Target volume per atom of NbWMo2 (P2/m) and the biaxial strain in the (001) plane that yields it

The aim is to find the biaxial strain in the (001) plane that brings the volume per atom of NbWMo2 (P2/m) to 16.786 Å³, within 0.030 Å³. We answer this with PBE in CP2K 2026.2. The available settings are limited to -2, -1, 0, +1 and +2 %.

Our starting point is -1 %, with a result of 16.272 Å³. The current value is too low. Since stretching a crystal usually gives it more volume, the next run uses +1 % and gives 16.608 Å³.

The last two runs define a straight line that meets the target at about +2.1 %. We therefore calculate at +2 %, the nearest option, which gives 16.791 Å³. The result meets the target of 16.786 Å³ within the tolerance, so the search stops after three runs.